This section describes a search for the pressure that brings the minimum direct gap of C (diamond) to 5.618 eV, with a tolerance of 0.006 eV. All runs use PBEsol in VASP. The available settings are limited to 0, 5, 10, 15 and 20 GPa, and no runs are possible at other values.

The first run is made at 0 GPa and gives 5.562 eV. With the first run made at a limit of the range and its value too low, settings on only one side are left for consideration. 5 GPa is selected next. The result is 5.592 eV. A linear estimate places the target at about 9.3 GPa. Since 10 GPa is the nearest setting available, the next run is made there, with a result of 5.621 eV. This is within the tolerance around the target of 5.618 eV, and the search is ended after three runs.